One at a time, 12 crystals of space group I4/mmm are calculated with PET-OMat-S in UPET until one reaches a Debye temperature of 154.7 K, within 20.0 K. Earlier calculations provide these mean nearest-neighbour distances for the candidates:

```
candidate   mean nearest-neighbour distance (Å)
ZrAl3                                    2.8409
Te5Se3                                   3.0098
Al2Ni5Cu                                 2.5085
Ni3Pd                                    2.5699
Mn2Al                                    2.4128
GaIn2N3                                  2.2032
Nb2W2C3                                  2.1478
TaAl2Ag                                  2.8470
GdHf2Ge2                                 2.7623
Hf2RuN3                                  2.1455
HgPb2Te2Se                               2.8453
AlCo2Pt                                  2.5840
```

Earlier results for crystals of space group I4/mmm show that a larger mean nearest-neighbour distance mostly goes with a lower Debye temperature. This guides the choice. The first run, on AlCo2Pt, yields 325.9 K. This is too high, so the next candidate has a larger mean nearest-neighbour distance: TaAl2Ag, at 2.8470 Å. It gives 297.6 K. Too high, so the search moves to a larger mean nearest-neighbour distance and takes Te5Se3 (3.0098 Å), which yields 159.9 K. After three runs, Te5Se3 gives 159.9 K, meeting the target.